Which of 8 crystals that contain scandium has a formation energy of −0.870 eV/atom, within 0.080 eV/atom? We calculate the formation energy for one candidate at a time with MACE-MPA-0 in MACE 0.3.16. Before starting, we gather the mean nearest-neighbour distances of the candidates from earlier calculations, as shown in the table below.

```
candidate	mean nearest-neighbour distance (Å)
ScAl3Cd2O8 (R-3m)	1.992
Sc2AlIn2N5 (C2/m)	2.187
ScInCu2 (Heusler)	2.788
Sc2CdPbO6 (P-6m2)	2.122
Sc2Al2As3N (I4/mmm)	2.341
ScTaCO (P-6m2)	2.229
ScInAg2S4 (P222_1)	2.503
Sc2O3 (Pna2_1)	2.027
```

To choose the next candidate, we rely on a trend seen in earlier results for crystals that contain scandium: a larger mean nearest-neighbour distance mostly comes with a higher formation energy.

For the first candidate, ScTaCO, the calculation gives −1.571 eV/atom.

Too low, so we move to a larger mean nearest-neighbour distance and try Sc2Al2As3N (2.341 Å). Its result is −0.793 eV/atom.

So this is the crystal in question, and no further candidates need to be checked.